### Which of the crystals that contain cadmium has the wanted density

The aim is to find, among 12 crystals that contain cadmium, a crystal whose density is 7.276 g/cm³, to within 0.100 g/cm³. Candidates are calculated one after the other using PBEsol in VASP 6.6.1.

Each candidate's mean atomic mass is already available, as listed here.

```json
[
  {"candidate": "Zn8Cd2TeSeS8", "structure": "Pm", "mean atomic mass (u)": 60.5},
  {"candidate": "CdAg2GeTe4", "structure": "Fmm2", "mean atomic mass (u)": 113.9},
  {"candidate": "CdAuSn8", "structure": "C222", "mean atomic mass (u)": 125.9},
  {"candidate": "Cd2SiSnAs4", "structure": "Fmm2", "mean atomic mass (u)": 83.9},
  {"candidate": "Na2Cd3S4", "structure": "P-43m", "mean atomic mass (u)": 56.8},
  {"candidate": "Cd8Te7S", "structure": "Pmmm", "mean atomic mass (u)": 114.0},
  {"candidate": "CdPb", "structure": "WC type", "mean atomic mass (u)": 159.8},
  {"candidate": "Cd4HgSe4S", "structure": "R3m", "mean atomic mass (u)": 99.8},
  {"candidate": "Cd4TeSe2S", "structure": "Pmmm", "mean atomic mass (u)": 95.9},
  {"candidate": "Mg4CdSnO6", "structure": "P-3m1", "mean atomic mass (u)": 35.4},
  {"candidate": "Cd2HgSe3", "structure": "P3m1", "mean atomic mass (u)": 110.4},
  {"candidate": "ZnCd3O4", "structure": "Cmmm", "mean atomic mass (u)": 58.3}
]
```

In earlier results for crystals that contain cadmium, the ones with a higher mean atomic mass mostly had a higher density as well. This serves as a guide for the search.

Starting with CdPb, the calculation gives 10.089 g/cm³. To bring the value down, a crystal with a lower mean atomic mass is needed. Cd4TeSe2S, with a mean atomic mass of 95.9 u, gives 6.957 g/cm³. From a straight line through the last two points, the target corresponds to a mean atomic mass of roughly 102.4 u. Among the remaining crystals, Cd4HgSe4S with 99.8 u comes closest. It gives 5.987 g/cm³. Cd4HgSe4S breaks the rule of thumb, moving away from the target. So the mean atomic mass is only a rough guide, and the search goes on from here. Since the result is below the target, a crystal with a higher mean atomic mass comes next. CdAuSn8, at 125.9 u, gives 8.136 g/cm³. The last two results, joined by a straight line, suggest a mean atomic mass of about 115.5 u. Next is therefore Cd8Te7S, at 114.0 u, the nearest remaining candidate, giving 7.214 g/cm³. That matches 7.276 g/cm³ within the tolerance, so this crystal is the one sought, found after five runs.